The task is to find, among 12 crystals of space group P-3m1, a crystal whose volume per atom is 24.41 Å³ to within 0.60 Å³. Each candidate is calculated in turn with rev-vdW-DF2, using VASP.

The following table shows the known mean atomic mass of all candidates.

| candidate | mean atomic mass (u) |
|---|---|
| NiPt3O8 | 64.3 |
| PtGe2Se2S4 | 69.6 |
| MoSnS4 | 57.1 |
| CdGe2Br6 | 81.9 |
| TiSn3Se4S4 | 70.7 |
| Ga2Pb2S5 | 79.3 |
| NbWS4 | 67.5 |
| CdPbTe2 | 143.7 |
| GeSnSe4 | 84.5 |
| GeBi2Sb2Se7 | 107.2 |
| In2TeSe | 109.1 |
| CdZnS2 | 60.5 |

We can guide the search with a trend seen in earlier results for crystals of space group P-3m1: where the mean atomic mass is higher, the volume per atom is mostly larger as well.

Our first choice is TiSn3Se4S4. Its volume per atom is 23.69 Å³. That falls short of the target, so we move to Ga2Pb2S5, which has a higher mean atomic mass of 79.3 u. The calculation gives 21.85 Å³. The rule of thumb fails for Ga2Pb2S5, whose result lies further from the target than before. The mean atomic mass alone does not settle the matter, and we carry on. Since we are below the target, the next candidate should have a higher mean atomic mass. We choose GeSnSe4, whose mean atomic mass is 84.5 u, and get 24.44 Å³. This crystal is therefore the one we were looking for, and the search ends here.